We looked for the pressure at which the volume per atom of In3BrO4 (P4/mmm) comes to 15.17 Å³, give or take 0.20 Å³. All runs were done with PBEsol in GPAW. Keep in mind that results exist only at 0, 4, 8 and 16 GPa.

The first run, at 16 GPa, gives 13.14 Å³. So far the result is too low. We know that pressure lowers the volume per atom, so the search moves to 8 GPa. That run gives 14.06 Å³. The last two points, joined by a straight line, hit the target at about −1.7 GPa. At 0 GPa, the nearest setting on offer, the result is 15.72 Å³. A straight line through the last two runs reaches the target at about 2.7 GPa. The nearest available setting is 4 GPa, which gives 14.86 Å³. This search has no setting that works. The target of 15.17 Å³ sits between the results for 0 GPa and 4 GPa, which are next to each other among the available settings, and neither is close enough. Of the two, 4 GPa comes nearest with 14.86 Å³. A linear interpolation gives about 2.6 GPa for the target.

Below is every run from this entry, sorted by when it was made.

```
pressure (GPa)  volume per atom (Å³)
16                             13.14
8                              14.06
0                              15.72
4                              14.86
```